Out of 13 crystals that contain tungsten, we look for a crystal whose Debye temperature comes to 493.9 K, allowing 10.0 K. Its Debye temperature is computed candidate by candidate with r2SCAN in the unnamed code. Below, the candidates are listed together with their mean atomic mass, which is already known.

| candidate | structure | mean atomic mass (u) |
|---|---|---|
| NbW4Mo | C2/m | 154.0 |
| WSi2 | I4/mmm | 80.0 |
| NiPtW2 | Pmmm | 155.4 |
| NbW2C3 | P-6m2 | 82.8 |
| TaWSi2Ge2 | P4mm | 94.4 |
| TiAlRuW | F-43m | 89.9 |
| W5Mo4 | P-3m1 | 144.8 |
| RuW2MoC4 | Pmm2 | 76.6 |
| WSiGe | I4mm | 94.9 |
| TaNbW2Si8 | P-1 | 72.2 |
| Nb4W5 | P-3m1 | 143.4 |
| SrMnWO6 | P312 | 46.9 |
| HfWC | P3m1 | 124.8 |

The choice of candidates is guided by what earlier results show for crystals that contain tungsten, namely that those with a higher mean atomic mass mostly have a lower Debye temperature.

The search begins with WSi2, which yields 633.1 K. Being above the target, the result points toward a higher mean atomic mass, so we calculate HfWC (124.8 u) and find 406.7 K. The linear estimate based on the two most recent results is a mean atomic mass of about 107.5 u. WSiGe comes closest among the remaining crystals, at 94.9 u, and gives 537.9 K. At this point the search comes to an end without finding the crystal it was after. Both the guiding rule and the earlier results indicate a mean atomic mass between 94.9 u and 124.8 u, but among the candidates not yet tried there is none whose mean atomic mass lies between these bounds. The closest of the computed values was that of WSiGe, namely 537.9 K.